## Choice of biaxial strain in the (11-20) plane for a target in-plane stress of MgTe (wurtzite)

Runs with PBE in SIESTA 5.4.2 determine at which biaxial strain in the (11-20) plane the in-plane stress of MgTe (wurtzite) comes to -0.5 GPa, within 0.1 GPa. Calculations are available only at -2, -1, +1 and +2 %.

Starting at +1 %, the result is 0.5 GPa.

The current value is too high, and more stretching needs more tensile stress. The search therefore moves to -1 %, which yields -0.5 GPa. With the target of -0.5 GPa met within tolerance, no further run is needed. The search took two runs.